Finding a crystal with a chosen substitution energy among zinc-doped crystals that contain sulfur

The goal is a substitution energy of 0.45 eV, within 0.10 eV, found among 10 zinc-doped crystals that contain sulfur. The substitution energy of each candidate is calculated in turn with PBE in VASP.

Earlier calculations give the change in volume per atom for each candidate:

| candidate | crystal structure | defect | change in volume (%) |
|---|---|---|---|
| Co3S4 | Fd-3m | Zn-doped, cell of 28 atoms | 3.014 |
| ScAl2GaS6 | R3 | Zn-doped, cell of 30 atoms | 0.588 |
| Ta2Ag2Te3S3 | Amm2 | Zn-doped, cell of 30 atoms | -0.530 |
| CaLu2S4 | spinel | Zn-doped, cell of 28 atoms | -3.104 |
| Cu2AuAsS4 | P-42m | Zn-doped, cell of 32 atoms | -0.504 |
| Sc2CdS4 | I-4 | Zn-doped, cell of 35 atoms | -1.089 |
| AlInS3 | R32 | Zn-doped, cell of 30 atoms | -1.436 |
| AlInCu2S4 | I-4 | Zn-doped, cell of 32 atoms | 1.899 |
| Ti2CuS4 | spinel | Zn-doped, cell of 28 atoms | 0.931 |
| CuAgS | Cmcm | Zn-doped, cell of 24 atoms | 3.141 |

Earlier results for zinc-doped crystals that contain sulfur show that those with a larger change in volume per atom mostly have a lower substitution energy. We use this to choose the next candidate.

For Zn-doped ScAl2GaS6, the first candidate, the calculation gives 2.41 eV. That is above the target. A crystal with a larger change in volume per atom should help, so Zn-doped Co3S4 (3.014 %) is next, giving -0.16 eV. Drawing a straight line through the last two results, the target should lie near a change in volume per atom of 2.438 %. The closest remaining candidate is Zn-doped AlInCu2S4 (1.899 %), which gave 0.45 eV. Found it after three runs. The search ends.